### Band gap of crystals of space group P3m1: search for a target value

Calculations with WC in GPAW were made, one candidate at a time, to find which of 12 crystals of space group P3m1 had a band gap of 1.764 eV within 0.100 eV.

For all candidates the mean atomic mass was known in advance:

<table>
<tr><th>candidate</th><th>mean atomic mass (u)</th></tr>
<tr><td>Al2GaAs2P</td><td>50.75</td></tr>
<tr><td>IrPbAsP</td><td>126.33</td></tr>
<tr><td>Si3Ge</td><td>39.22</td></tr>
<tr><td>AlGaSbAs</td><td>73.35</td></tr>
<tr><td>AlSiCN</td><td>20.27</td></tr>
<tr><td>InSiCN</td><td>42.23</td></tr>
<tr><td>MgZnO2</td><td>30.42</td></tr>
<tr><td>GaSiCN</td><td>30.96</td></tr>
<tr><td>ZnCdSeS</td><td>72.21</td></tr>
<tr><td>Zn3CdS4</td><td>54.60</td></tr>
<tr><td>TiAl2CoNi2</td><td>46.36</td></tr>
<tr><td>GaBPN</td><td>31.38</td></tr>
</table>

Earlier results for crystals of space group P3m1 showed that those with a higher mean atomic mass mostly had a smaller band gap. This guided the choice of candidates.

First, ZnCdSeS was calculated: 1.094 eV. Since the value fell short of the target, Zn3CdS4, with its lower mean atomic mass of 54.60 u, was taken next, giving 1.479 eV. A linear estimate from the last two results pointed to a mean atomic mass of about 41.56 u. The nearest remaining candidate was InSiCN (42.23 u), which gave 1.549 eV. The result was too low. Next came Si3Ge, with a lower mean atomic mass of 39.22 u, which gave 0.286 eV. With Si3Ge, the result moved away from the target despite its mean atomic mass. The rule of thumb did not hold here, and the search went on. Being too low, the result pointed to a lower mean atomic mass. AlSiCN (20.27 u) was calculated next and gave 3.292 eV. Drawing a straight line through the last two results gave a mean atomic mass of about 29.90 u. MgZnO2, at 30.42 u, was closest among those left and gave 1.700 eV. That result was within the tolerance, and the search among the crystals ended with this one.